Which pressure brings GeC (P3m1) to the target minimum direct gap?

Here we search for the pressure at which the minimum direct gap of GeC (P3m1) equals 3.76 eV to within 0.01 eV, using r2SCAN in VASP. The workflow supports runs at 0, 5, 10 and 20 GPa and at no other settings.

To begin with, we calculate at 0 GPa and get 3.48 eV.

A first run at the outermost setting gave a value that was too low. The only way to go from there is toward the other end, so we tried 10 GPa next and got 3.74 eV.

That moved in the right direction, though not far enough. The next run is at 20 GPa, further on, and gives 3.80 eV.

No available setting meets the target. The neighbouring settings 10 GPa and 20 GPa bracket 3.76 eV, yet both miss the tolerance. Of the two, 10 GPa comes closest at 3.74 eV, and linear interpolation puts the target at about 13.3 GPa.

Below is the full list of runs described so far, in the order in which they were made.

```
pressure (GPa)  minimum direct gap (eV)
0                                  3.48
10                                 3.74
20                                 3.80
```